## Crystals of space group P4/mmm that contain gallium: selection by Sommerfeld coefficient

Task: find which of 11 crystals of space group P4/mmm that contain gallium has a Sommerfeld coefficient of 10.6 mJ/(K²·mol of atoms), within 0.1 mJ/(K²·mol of atoms). Sommerfeld coefficient calculated one candidate at a time with PBEsol+DMFT in w2dynamics. Crystal structures were relaxed with r2SCAN before these calculations. The calculations assume a paramagnet at 600 K.

Earlier calculations give the following maximum instantaneous d-shell moment for the candidates.

```
candidate,max. instantaneous moment of a d shell (μB)
GaRh5P,1.249
MnGa2,2.408
AlGaCo2,1.345
GaPd5P,0.753
AlGaRu2,1.438
VGa,1.848
Al4GaCo5,1.342
GaNi5P,0.994
GaNi5As,1.000
Ga2CoIr,1.410
LuGa5Co,1.350
```

For crystals of space group P4/mmm that contain gallium, earlier results give a trend: where the maximum instantaneous d-shell moment is larger, the Sommerfeld coefficient is mostly larger. The choice of candidates follows this.

Run 1, GaNi5P: Sommerfeld coefficient 0.5 mJ/(K²·mol of atoms). To bring the result up, MnGa2 is calculated next, with a larger maximum instantaneous d-shell moment of 2.408 μB. It gives 10.6 mJ/(K²·mol of atoms). This crystal fits. No further candidates checked.